Among 12 crystals of space group Amm2, the one with an effective hole mass of 0.99 mₑ, within 0.06 mₑ, is sought. The effective hole mass is calculated for one candidate at a time, with r2SCAN+rVV10 in the unnamed code. For each candidate, band gap has already been calculated. The results are given in the table.

```json
[
  {"candidate": "Ta3VO10", "band gap (eV)": 2.4},
  {"candidate": "Ca2Ti2SO5", "band gap (eV)": 2.3},
  {"candidate": "Zr2TiPb3O9", "band gap (eV)": 3.0},
  {"candidate": "NbSn2BiO6", "band gap (eV)": 2.6},
  {"candidate": "Sr3PbO4", "band gap (eV)": 2.2},
  {"candidate": "MgZnCd2O4", "band gap (eV)": 0.9},
  {"candidate": "Ga4As3P", "band gap (eV)": 1.3},
  {"candidate": "Tl2ICl", "band gap (eV)": 2.1},
  {"candidate": "Sr2ZrGeO6", "band gap (eV)": 3.2},
  {"candidate": "Ca2ZrGeO6", "band gap (eV)": 3.8},
  {"candidate": "ZrGePb2O6", "band gap (eV)": 3.0},
  {"candidate": "TaPb2BiO6", "band gap (eV)": 1.8}
]
```

For crystals of space group Amm2, earlier results indicate that band gap and effective hole mass mostly rise together. The candidates are chosen with this in mind.

For Ta3VO10, taken first, an effective hole mass of 2.76 mₑ is found. This is too high. So a crystal with a smaller band gap is taken next: MgZnCd2O4, with 0.9 eV. It gives 0.52 mₑ. The target is placed at a band gap of about 1.2 eV by a straight line. The nearest candidate left is Ga4As3P, with 1.3 eV. It gives 0.15 mₑ. For Ga4As3P, the value moved the wrong way. The band gap is therefore not the only factor. The search goes on. With the result too low, the next choice is Sr3PbO4, which has a larger band gap (2.2 eV). The calculation gives 0.31 mₑ. The result is too low. A larger band gap is therefore sought. Ca2Ti2SO5 is chosen (2.3 eV), and it gives 0.99 mₑ. Ca2Ti2SO5 gives 0.99 mₑ. This meets the target of 0.99 mₑ. The search took five runs.